For RbAlO2 (Fd-3m), the density should be 3.60 g/cm³, within 0.01 g/cm³. Which biaxial strain in the (111) plane gives this? PBEsol calculations in GPAW are used to find out. We can run the calculation at -1.6, -0.8, 0, +0.8 and +1.6 % only.

The first run is at 0 %. It gives 3.64 g/cm³.

The value so far is too high. We know that stretching a crystal usually lowers its density. So the next setting is +0.8 %. It gives 3.60 g/cm³.

That is close enough. The search took two runs.